Adjusting biaxial strain in the (001) plane to reach a target in-plane stress for ZrNiSn (half-Heusler)

We sought the biaxial strain in the (001) plane at which the in-plane stress of ZrNiSn (half-Heusler) reaches −5.90 GPa, within 0.50 GPa, using PET-MAD-S 1.6 calculations in UPET. Runs are available at -2, -1, +1 and +2 % and at no other settings.

The first run, at +2 %, gives 4.78 GPa.

The current value is too high. As more stretching needs more tensile stress, the appropriate next setting is +1 %, and this yields 2.46 GPa.

The last two values, joined by a straight line, point to about −2.6 %. Since −2 % is the closest available setting, it was used next and gives −5.78 GPa.

This lies within the tolerance, and the search ends here.